Which of 12 crystals that contain hafnium has a formation energy of −3.59 eV/atom, within 0.10 eV/atom? We answer this by calculating one candidate at a time with r2SCAN in the unnamed code.

We begin from values obtained in earlier calculations. The mean nearest-neighbour distance of each candidate is shown below.

<table>
<tr><th>candidate</th><th>mean nearest-neighbour distance (Å)</th></tr>
<tr><td>HfTiMo2N4 (P2/m)</td><td>2.1732</td></tr>
<tr><td>Hf3Ta5N8 (Amm2)</td><td>2.2141</td></tr>
<tr><td>HfTiN2 (P4/mmm)</td><td>2.1974</td></tr>
<tr><td>ZrHf2Ti2N5 (C2/m)</td><td>2.1810</td></tr>
<tr><td>HfTiO4 (P2/c)</td><td>1.9482</td></tr>
<tr><td>Zr3Hf (Cu3Au type)</td><td>3.1950</td></tr>
<tr><td>Hf3NbO8 (P2/m)</td><td>2.0624</td></tr>
<tr><td>Zr3HfN4 (I4/mmm)</td><td>2.2711</td></tr>
<tr><td>HfWO4 (P-42_1m)</td><td>1.9810</td></tr>
<tr><td>HfNbPb2O6 (P4/mmm)</td><td>2.2070</td></tr>
<tr><td>HfTi3N4 (I4/mmm)</td><td>2.1468</td></tr>
<tr><td>Sc3HfIr8 (R3m)</td><td>2.7396</td></tr>
</table>

For crystals that contain hafnium, earlier results indicate that the formation energy is mostly higher when the mean nearest-neighbour distance is larger. The next candidate is chosen with this in mind.

Run 1: HfTi3N4, which gives −1.91 eV/atom. Since we are above the target, we move to a smaller mean nearest-neighbour distance. HfTiO4, at 1.9482 Å, gives −3.53 eV/atom. The calculation for HfTiO4 gives −3.53 eV/atom, which meets the target of −3.59 eV/atom. In total, two runs were needed.